# GeSn2N4 (Pm): the pressure that gives a chosen minimum direct gap

Calculations with HSE06+D3(BJ) in the unnamed code are used to find the pressure that brings the minimum direct gap of GeSn2N4 (Pm) to 1.889 eV, within 0.006 eV. All structures used here had first been relaxed with PBEsol. Calculations can be done at 0, 2, 4 and 6 GPa and at no other setting.

The first value, obtained at 2 GPa, is 1.818 eV.

This is too low, and one run does not show which way to go, so a second run is made at 0 GPa. It gives 1.765 eV.

A straight line through the two latest results crosses the target near 4.7 GPa. The closest available setting is 4 GPa, and it yields 1.856 eV.

A straight line through the last two runs reaches the target at about 5.5 GPa. The nearest setting available is 6 GPa, which gives 1.890 eV.

With this value the target of 1.889 eV is met, and no further run is needed.